Question: which of 12 crystals of 5 elements has an effective electron mass of 0.37 mₑ, within 0.02 mₑ? The effective electron mass is calculated for one candidate at a time with PBE in Quantum ESPRESSO. Earlier calculations give the following band gap for the candidates.

| candidate | band gap (eV) |
|---|---|
| Mg2Zn2TeSeS2 (P1) | 1.43 |
| Na2Ca6BiSbO12 (R-3) | 2.05 |
| LiZnP2HO7 (P-1) | 4.58 |
| LaYAlGaO6 (R3) | 4.55 |
| Sr4Zr2SnPbO12 (P4/m) | 1.77 |
| LuScSiGeO7 (P1) | 4.58 |
| CsRbTl2Bi4O8 (C2) | 2.18 |
| CsRbKScH6 (F-43m) | 2.89 |
| BaSrHfTiO6 (F-43m) | 2.47 |
| Ba4Zr2Hf2S11O (I4/mmm) | 0.65 |
| RbBe2BO3F2 (R32) | 5.95 |
| Zn3Cd3Te2Se2S2 (Pc) | 0.63 |

Guide for the search: in crystals of 5 elements, earlier results pair a larger band gap mostly with a larger effective electron mass.

Starting with LuScSiGeO7, the effective electron mass comes out as 0.52 mₑ.

The result is too high. The next candidate is BaSrHfTiO6, with a smaller band gap of 2.47 eV. It gives 0.66 mₑ.

The result for BaSrHfTiO6 moved away from the target, against the rule of thumb. The band gap is not all that counts. A smaller band gap should lower the result. Candidate Zn3Cd3Te2Se2S2 (0.63 eV) gives 0.08 mₑ.

The last two results, joined by a straight line, place the target near a band gap of 1.55 eV. Of the remaining candidates, Mg2Zn2TeSeS2 (1.43 eV) is closest. Result 0.18 mₑ.

Being below the target, this result points to a crystal with a larger band gap. CsRbTl2Bi4O8, whose band gap is 2.18 eV, gives 0.70 mₑ.

A linear estimate through the last two points gives a band gap of about 1.70 eV. Candidate Sr4Zr2SnPbO12 (1.77 eV) is nearest and gives 0.38 mₑ.

This crystal meets the target within tolerance, found after six runs. End of search.